Among 9 crystals of space group C222 that contain tellurium, which one reaches a shear modulus of 16.30 GPa, within 0.60 GPa? We calculate the shear modulus with Stillinger-Weber in LAMMPS 22 Jul 2025, candidate by candidate.

The mean nearest-neighbour distance of every candidate is known from earlier calculations. Here they are.

| candidate | mean nearest-neighbour distance (Å) |
|---|---|
| Zn3Te2Se | 2.53 |
| Zn6Te4SeS | 2.52 |
| Zn5Te2SeS2 | 2.47 |
| Zn3Te2S | 2.47 |
| Zn5TeSeS3 | 2.41 |
| ZnCd3HgTe4Se | 2.68 |
| Hg6Te4SeS | 2.68 |
| CdHg2Te3 | 2.80 |
| Cd6TeSeS4 | 2.57 |

The trend holds within crystals of space group C222 that contain tellurium. Earlier results link a larger mean nearest-neighbour distance to a lower shear modulus in most cases. So the mean nearest-neighbour distance guides the choice.

Starting with Zn3Te2S, we obtain 30.42 GPa. The last result is too high. So the next candidate has a larger mean nearest-neighbour distance: Hg6Te4SeS, at 2.68 Å. It gives 15.95 GPa. That crystal meets the target of 16.30 GPa. The search ends after two runs.